Searching crystals that contain aluminium for a chosen formation energy

Let's find which of 15 crystals that contain aluminium reaches a formation energy of −2.7773 eV/atom, within 0.1000 eV/atom. The formation energy of each candidate comes from PBEsol in the unnamed plane-wave code, one at a time.

So before starting, here is the volume per atom of each candidate, as found in earlier calculations.

| candidate | volume per atom (Å³) |
|---|---|
| Ti3TaAl2N2 (P3m1) | 13.1 |
| Ti3Al2WC2 (P3m1) | 13.4 |
| SrAl2SnO6 (P4/mmm) | 10.3 |
| Al2Ga3N5 (R3m) | 11.0 |
| Al4CuAg (Cmme) | 15.9 |
| ScAl2InO6 (R3) | 10.0 |
| AlGaInP3 (Imm2) | 21.9 |
| TiAl4Mo (Amm2) | 15.2 |
| Al3AsN2 (P3m1) | 13.6 |
| Nb2Al3Cu (P6_3/mmc) | 14.9 |
| Ti2Al2Cu2PdPt (P-4m2) | 14.1 |
| AlGa8Ni6 (R-3) | 13.5 |
| LiAlO2 (R-3m) | 8.0 |
| AlCuPt2 (P3m1) | 14.0 |
| Ti6Ta5NbAl12 (I4/mmm) | 16.1 |

Earlier results for crystals that contain aluminium show that those with a larger volume per atom mostly have a higher formation energy. That gives us a way to choose the next candidate.

First we calculate TiAl4Mo. The result is −0.2990 eV/atom.

The result is above the target, so we pick a crystal with a smaller volume per atom, namely LiAlO2 at 8.0 Å³, and get −2.7940 eV/atom.

That is within the tolerance, so this crystal is the one we were looking for, found after two runs.